At which share of Nb replaced by V does the density of states near the Fermi level of NbC (rock salt) come to 0.562 states/eV per atom, within 0.005 states/eV per atom? Calculations with PBE in VASP are used to answer this. Calculations are available only at the following settings: 0, 33.3, 66.7 and 100 %.

Starting at 33.3 %, the result is 0.499 states/eV per atom.

This is too low, and one run does not show which way to move, so a second run is made at 0 %. It gives 0.379 states/eV per atom.

The last step went the wrong way, so the next run is at 66.7 %, on the other side. It gives 0.563 states/eV per atom.

This value is acceptable, being within the tolerance, and the search concludes with three runs in all.